Among 11 crystals of space group R3m, one is sought whose Fermi velocity lies within 0.08 ×10⁵ m/s of 3.76 ×10⁵ m/s. The Fermi velocity is obtained candidate by candidate from LDA calculations in SIESTA 5.4.2. All structures used here had first been relaxed with r2SCAN. The following table gives the known mean atomic mass of every candidate.

```
candidate  mean atomic mass (u)
NbSiC2                     36.3
VSiC2                      25.8
HfWSiC                    100.6
NbMoSiC                    57.2
TaWSiC                    101.2
SiGeSn2                    84.5
MoSiC2                     37.0
TiWSiC                     68.0
NbWSiC                     79.2
WSiC2                      59.0
TiMoCN                     42.5
```

In earlier results for crystals of space group R3m, those with a higher mean atomic mass have mostly shown a higher Fermi velocity. The search makes use of this. Starting with NbMoSiC, one obtains 3.46 ×10⁵ m/s. With the result below the target, TiWSiC follows, having a mean atomic mass of 68.0 u, which is higher. Its result is 3.78 ×10⁵ m/s. That result is within the tolerance, and this crystal is therefore the one sought.